Here is the search for an ionisation energy of 6.424 eV, within 0.100 eV, among 14 films with (110) faces. The ionisation energy was calculated for one candidate at a time, with PBE in GPAW with local orbitals. The candidates' band gaps, from calculations done earlier, are set out in this table:

```
candidate       crystal structure                     film  band gap (eV)
CdS(110)              zinc blende                    6.3 Å            1.8
ZnSnSb2(110)                I-42d                    9.0 Å            0.2
BaCaCl4(110)                    –  10 Å, Ca at the surface            4.3
GeSn(110)             zinc blende          6.6 Å, H-capped            0.9
K2SiHF5(110)                    –   12 Å, H at the surface            4.6
NaCl(110)               rock salt                    8.1 Å            4.2
K2SiF6(110)                     –   12 Å, F at the surface            6.4
ScPO4(110)               I4_1/amd                    4.7 Å            3.9
CuSe2(110)                   Pa-3                    4.4 Å            0.3
AgIO4(110)                  I-42m                   11.1 Å            0.5
In2Se3(110)                  Imm2                    3.9 Å            1.8
MgSnPb4S6(110)               P2/m                    3.6 Å            0.3
TiSnS4(110)                  Imma                    7.6 Å            0.6
AlCuS2(110)                 I-42d                    9.4 Å            1.5
```

Among films with (110) faces, a larger band gap usually goes with a higher ionisation energy, at least in earlier results. That steered which candidates I picked.

For MgSnPb4S6(110), the first candidate, the ionisation energy came out as 3.637 eV. That is too low, so the next candidate had a larger band gap: BaCaCl4(110), at 4.3 eV. It gave 6.546 eV. Fitting a straight line to the last two results gives a band gap of 4.1 eV or so for the target. Among the rest, NaCl(110) is closest at 4.2 eV, and its value came to 6.355 eV. So this is the crystal in question, and the search ended after three runs.